Choice of the share of Ga replaced by Al for a prescribed lattice parameter a of Ga2O3 (R-3c)

Calculations with LDA (VASP 6.6.1) are used to find the share of Ga replaced by Al that brings the lattice parameter a of Ga2O3 (R-3c) to 4.80 Å, within 0.01 Å. Calculations are available only at the following settings: 0, 25, 50, 75 and 100 %.

At 50 %, the initial calculation yields 4.85 Å.

Since the value is too high and its dependence on the setting is unknown, a second point at 25 % is calculated: 4.91 Å.

The linear estimate is 71 %. The nearest setting, 75 %, is calculated next and gives 4.80 Å.

This agrees with the target within the tolerance. The search ends after three runs.

All runs described above are listed below in the order performed.

| share replaced (%) | a (Å) |
|---|---|
| 50 | 4.85 |
| 25 | 4.91 |
| 75 | 4.80 |